In this example we search 10 crystals of the CsCl type for an elastic constant C11 of 92 GPa, allowing 7 GPa, and we calculate the elastic constant C11 of one candidate at a time with SevenNet-0 in SevenNet.

Each candidate's mean nearest-neighbour distance is already available from earlier calculations, and the table below sets these values out.

| candidate | mean nearest-neighbour distance (Å) |
|---|---|
| TaMo | 2.802 |
| FeRh | 2.610 |
| GaIr | 2.654 |
| CdAg | 2.945 |
| MnNi | 2.525 |
| AlNi | 2.499 |
| LaIn | 3.429 |
| LuIr | 2.906 |
| LiGd | 3.250 |
| ScAl | 2.930 |

Earlier results for crystals of the CsCl type show that those with a larger mean nearest-neighbour distance mostly have a lower elastic constant C11, and this guides our choice among the candidates.

The first candidate is CdAg, and the calculation gives an elastic constant C11 of 59 GPa. Since the value is too low, the search turns to a smaller mean nearest-neighbour distance, choosing LuIr (2.906 Å). It gives 177 GPa. As the last result is too high, we pick ScAl, whose mean nearest-neighbour distance of 2.930 Å is larger, and find 90 GPa. The result lies close enough to the target of 92 GPa, and this crystal is therefore the one sought.